Question: which of these 12 antimony-doped crystals that contain silicon reaches a substitution energy of 1.3 eV, within 0.1 eV? We answer it with r2SCAN in VASP, one candidate per run. We already know the distance to the site's neighbours of every candidate from earlier calculations:

| candidate | crystal structure | defect | mean distance to neighbours (Å) |
|---|---|---|---|
| Si3Ge3N8 | P31c | Sb-doped, cell of 28 atoms | 2.0350 |
| YRu2Si2 | I4/mmm | Sb-doped, cell of 25 atoms | 2.5604 |
| GeSiC2 | P-4m2 | Sb-doped, cell of 32 atoms | 2.0911 |
| Si6Ge | R3m | Sb-doped, cell of 42 atoms | 2.5675 |
| NiPt4Mo2Si5 | Pm | Sb-doped, cell of 24 atoms | 2.7037 |
| SiGe2C3 | Cm | Sb-doped, cell of 36 atoms | 2.2130 |
| SiSn | zinc blende | Sb-doped, cell of 32 atoms | 2.6450 |
| Ge2SiN4 | I-42d | Sb-doped, cell of 28 atoms | 2.0841 |
| SiGe2 | P3m1 | Sb-doped, cell of 24 atoms | 2.6088 |
| Si7Ge | R3 | Sb-doped, cell of 32 atoms | 2.6077 |
| ZnSiAs2 | I-42d | Sb-doped, cell of 32 atoms | 2.6704 |
| SiGeO4 | Cmmm | Sb-doped, cell of 24 atoms | 2.0384 |

For antimony-doped crystals that contain silicon, earlier results show that a larger distance to the site's neighbours mostly goes with a lower substitution energy. We use this to pick the next candidate.

For Sb-doped SiSn, the first candidate, the substitution energy is 1.0 eV. The value is below the target. So the next crystal should have a smaller distance to the site's neighbours. Sb-doped Si6Ge has 2.5675 Å, and it gives 1.3 eV. This is the crystal we were looking for.